Finding the share of Ge replaced by Si that gives GeSnO4 (I4_1md) a chosen volume per atom

For GeSnO4 (I4_1md), we look for the share of Ge replaced by Si at which the volume per atom comes to 10.42 Å³, within 0.04 Å³. Each run is a calculation with PBE in VASP. Calculations are available only at the following settings: 0, 25, 50, 75 and 100 %.

Our starting point is 100 %, which gives 10.35 Å³. Since the first run already sat at one end of the range of settings and its value was too low, the remaining candidates all lie on one side of it. Of these, 50 % comes next, and it gives 10.77 Å³. Since the target falls between the values at 50 % and 100 %, we try 75 %, which lies between them, and obtain 10.56 Å³. The search ends without a matching setting. Between 75 % and 100 %, which lie next to each other, the result passes through 10.42 Å³, but neither of them comes within the tolerance. Of the two, 100 % is closer, with 10.35 Å³. Interpolating linearly, the target would be reached at about 92 %.

The following table gathers every run from this section, in the order in which it was performed.

| share replaced (%) | volume per atom (Å³) |
|---|---|
| 100 | 10.35 |
| 50 | 10.77 |
| 75 | 10.56 |